Point defects in crystals that contain tin with a specified change in volume per atom

This section searches 12 point defects in crystals that contain tin for a change in volume per atom of −0.98 % within 0.20 %, calculating one candidate after another with PBE+D3(BJ) in VASP 6.6.1. Known distance to the site's neighbours of the candidates (earlier calculations):

```
candidate,crystal structure,defect,mean distance to neighbours (Å)
TaSnSe4,P-3m1,6.25% As,2.5884
MoSnSe2S2,P3m1,"Sc-doped, cell of 24 atoms",2.5902
Sn3SeS5,P3m1,"Te-doped, cell of 36 atoms",2.8654
Sn4Se5S3,Pm,"Bi-doped, cell of 24 atoms",2.9410
Ti2Sn3Se5S5,P3m1,11.1% Sb,2.7100
PtSnS4,P2/m,"Te-doped, cell of 24 atoms",2.8003
TiSnS4,P-3m1,25% Cl,2.7934
Sn4SeS7,P3m1,"Cl-doped, cell of 36 atoms",2.7761
ZnSnTeC,I2_12_12_1,"25% Sb, −1% biaxial strain in the (001) plane",2.2159
Sn3Se4S2,P3m1,"Cl-doped, cell of 36 atoms",2.7817
Sn2TeSeS2,P3m1,"Br-doped, −2% biaxial strain in the (0001) plane, cell of 24 atoms",2.9282
ZrSnTeSe3,P3m1,"In-doped, cell of 24 atoms",2.7454
```

Among point defects in crystals that contain tin, a larger distance to the site's neighbours has in earlier results mostly gone with a larger change in volume per atom. The choice of candidates follows this rule.

1. Run 1: Cl-doped Sn3Se4S2, −0.29 %.
2. The value is above the target, which calls for a smaller distance to the site's neighbours. Ti2Sn3Se5S5 with 11.1% Sb, at 2.7100 Å, gives −0.04 %.
3. Contrary to the guide, Ti2Sn3Se5S5 with 11.1% Sb moves the result away from the target. The distance to the site's neighbours is therefore not the only factor, and the search goes on. Since the value lies above the target, Sc-doped MoSnSe2S2 is chosen for its smaller distance to the site's neighbours of 2.5902 Å. It yields −0.97 %.

This is the crystal sought. The search is complete after three runs.